## Choosing among crystals that contain titanium by bulk modulus

Which of 8 crystals that contain titanium has a bulk modulus of 161.6 GPa, to within 4.0 GPa? The bulk modulus is calculated for one candidate at a time, with PET-MAD-S 1.6 in UPET. Earlier calculations give the volume per atom of each candidate, as listed in the table below.

| candidate | volume per atom (Å³) |
|---|---|
| HfTiGe2 (Amm2) | 17.122 |
| TiWO4 (Pmn2_1) | 10.781 |
| TiTaNb2 (Heusler) | 17.901 |
| TiNbAl6 (Cmmm) | 15.668 |
| TiNb5N6 (P-6m2) | 10.508 |
| TiNbC (R3m) | 13.665 |
| ThTiB4 (Cmmm) | 11.225 |
| HfTiIr2Si4 (Pm) | 14.902 |

Among crystals that contain titanium, a larger volume per atom has mostly gone with a lower bulk modulus in earlier results. This helps us decide which candidate to try. We start with TiNb5N6. Its bulk modulus is calculated to be 235.9 GPa. The result is above the target, so we move to a crystal with a larger volume per atom. We choose HfTiIr2Si4 (14.902 Å³), which gives 126.9 GPa. From a straight line through the two most recent results, we need a volume per atom of about 13.503 Å³. TiNbC, with 13.665 Å³, is the closest of the remaining candidates and gives 163.4 GPa. As this falls within the tolerance, the search ends with this crystal, after three runs in total.